This memo tracks a search: for Mg2TiGeO6 (R3), what pressure brings the lattice parameter c to 13.1962 Å within 0.0300 Å? Each run uses PBEsol in VASP 6.6.1. We can run the calculations at 0, 5, 10, 15 and 20 GPa and at no other settings.

Our first run is at 0 GPa. It comes out at 13.7632 Å. So far the result is too high. We know that pressure usually shortens the lattice parameters, so that points to 5 GPa as the next setting. It gives 13.5977 Å.

The straight line through the two most recent runs hits the target around 17.1 GPa. At 15 GPa, the nearest available setting, we get 13.3140 Å. From the last two runs, a linear estimate lands at about 19.2 GPa. The closest setting we can use is 20 GPa. Result: 13.1892 Å. That is inside the tolerance, so the search stops here after four runs.